How the pressure controls the shortest interatomic distance of KF (rock salt)

The question here is at which pressure the shortest interatomic distance of KF (rock salt) reaches 2.60 Å, within 0.01 Å, and we answer it with PBE calculations in the unnamed code. We're limited here, because the only settings available for a run are 0, 0.3, 1.5 and 5 GPa.

First we try 1.5 GPa. That gives 2.67 Å. The value so far is too high, and since pressure usually brings the atoms closer together, the next setting to try is 5 GPa, which gives 2.60 Å. That is close enough, and with two runs made the search is finished.